We run VASP 6.6.1 with G0W0@PBEsol on B6PN5 (R3) and change the biaxial strain in the (0001) plane until the minimum direct gap lands on 4.986 eV, within 0.040 eV. We take the crystal structures as relaxed beforehand with PBEsol, and compute everything here on top of them. The runs are limited to -3.6, -2.4, -1.2 and 0 %, and nothing in between.

We begin with 0 %, which gives 5.235 eV. Starting at an end of the range, we get a value that is too high. That leaves one direction to search in. −1.2 % comes next and gives 5.060 eV. We move in the right direction, just not far enough. Next comes −3.6 %, and it gives 4.628 eV. Since −3.6 % and −1.2 % bracket the target, we go to −2.4 %, between the two, and get 4.859 eV. The target of 4.986 eV falls between the results for −2.4 % and −1.2 %, two neighbouring settings, but neither result lands within the tolerance. The closer one is −1.2 %, at 5.060 eV. If we draw a straight line between the two results, it reaches 4.986 eV at about −1.6 %.

Below, the runs appear in the order we made them, each one as described above.

<table>
<tr><th>strain (%)</th><th>minimum direct gap (eV)</th></tr>
<tr><td>0</td><td>5.235</td></tr>
<tr><td>−1.2</td><td>5.060</td></tr>
<tr><td>−3.6</td><td>4.628</td></tr>
<tr><td>−2.4</td><td>4.859</td></tr>
</table>